Among 9 crystals of space group Pm that contain nitrogen, we look for one whose Young's modulus comes to 79 GPa, with a tolerance of 10 GPa. We compute the Young's modulus candidate by candidate, using PET-OMat-S in UPET.

From earlier calculations, I already know the formation energy of every candidate:

| candidate | formation energy (eV/atom) |
|---|---|
| Hf3Ti2CrN6 | −1.55 |
| HfTi5C3N3 | −1.36 |
| Al4PN3 | −1.02 |
| Al4AsP2N | −0.56 |
| Ga2In2As3N | −0.09 |
| TaNbN2 | −1.12 |
| ZrSi2GeSn2N8 | −0.44 |
| ScZnAlSnN4 | −0.73 |
| GaIn5N6 | −0.03 |

Among crystals of space group Pm that contain nitrogen, a higher formation energy mostly goes with a lower Young's modulus, according to earlier results. This guides which candidate I pick next. We start with Hf3Ti2CrN6, whose Young's modulus comes out at 340 GPa. Because the result is too high, we move to a higher formation energy and choose ZrSi2GeSn2N8 (−0.44 eV/atom). Its result is 128 GPa. Drawing a straight line through the last two points, we find the target at a formation energy of roughly −0.18 eV/atom. We choose Ga2In2As3N, whose formation energy of −0.09 eV/atom lies closest, and obtain 80 GPa. The result falls within the tolerance, so this is the crystal the search is after.